### SnS2 (single layer): finding the biaxial strain in its plane that gives a chosen film height

For SnS2 (single layer), the film height depends on the biaxial strain in its plane. Runs with r2SCAN in GPAW 26.7.0 are used to find where it equals 2.98 Å, within 0.01 Å. Runs are possible at -2.4, -1.2, 0, +1.2 and +2.4 % and at no other setting.

Starting at 0 %, we obtain 2.92 Å. The value falls short of the target. To learn the direction, we try +2.4 %, which gives 2.86 Å. The last two runs define a straight line. It meets the target at roughly −2.4 %, so the next run is at −2.4 %. The value is 2.98 Å. This lies within the tolerance. The search ends here.

The following table gathers the runs just described. Their order is the order of execution.

| strain (%) | height (Å) |
|---|---|
| 0 | 2.92 |
| 2.4 | 2.86 |
| −2.4 | 2.98 |